Determination of the pressure at which NbCrN2 (R-3m) attains a target Fermi velocity

It was to be determined at which pressure the Fermi velocity of NbCrN2 (R-3m) comes to 4.903 ×10⁵ m/s within 0.030 ×10⁵ m/s. Calculations were performed with VASP at the PBE level. The geometries used were obtained from a preceding relaxation with PBEsol. For this search, computations are limited to the settings 0, 5, 10, 15 and 20 GPa.

A first calculation was made at 20 GPa, yielding 5.331 ×10⁵ m/s. A value above the target was obtained in the first run, which used a setting at one end of the range. The search is therefore continued on the one remaining side, with 15 GPa. The result is 5.222 ×10⁵ m/s. A linear estimate from the two most recent runs gives about 0.4 GPa. Since 0 GPa is the nearest available setting, it was used. The result was 4.803 ×10⁵ m/s. According to a straight line through the last two runs, the target lies at about 3.6 GPa. The closest setting available, 5 GPa, gave 4.959 ×10⁵ m/s. No setting is found that meets the tolerance. The results for the neighbouring settings 0 GPa and 5 GPa enclose the target of 4.903 ×10⁵ m/s without reaching it closely enough. The best result, 4.959 ×10⁵ m/s, is recorded for 5 GPa. Linear interpolation gives about 3.2 GPa as the point where the target would be met.